We are looking among 10 crystals that contain germanium for one with a band gap of 0.99 eV, give or take 0.20 eV. Each candidate is calculated separately with HSEsol in VASP. The crystal structures were relaxed beforehand with PBEsol, a different method from the one used here.

The mean atomic mass of each candidate is already known and listed here.

| candidate | mean atomic mass (u) |
|---|---|
| Ge5Te2Se2S (Cm) | 80.8 |
| SiGeSn2Te8 (Pmmm) | 113.2 |
| GeSnO4 (I4_1md) | 42.6 |
| Ga2SiGeO7 (Cm) | 32.0 |
| Si7Ge (P3m1) | 33.7 |
| Ti3GeO8 (Cm) | 28.7 |
| ZrTiGe2O8 (I-4) | 34.4 |
| La2SiGeO7 (Cm) | 44.6 |
| CsGeI3 (R3m) | 117.2 |
| Zr2HfGeS8 (C222) | 57.5 |

In earlier results for crystals that contain germanium, the band gap was mostly smaller where the mean atomic mass was higher. This tells us which candidate to try next.

1. We start with Ga2SiGeO7: 4.61 eV.
2. Above the target, so a higher mean atomic mass is next: Ge5Te2Se2S with 80.8 u. Result: 0.50 eV.
3. That is too low, so the next pick has a lower mean atomic mass: Zr2HfGeS8, at 57.5 u. It gives 1.14 eV.

This is the crystal we were after, found after three runs.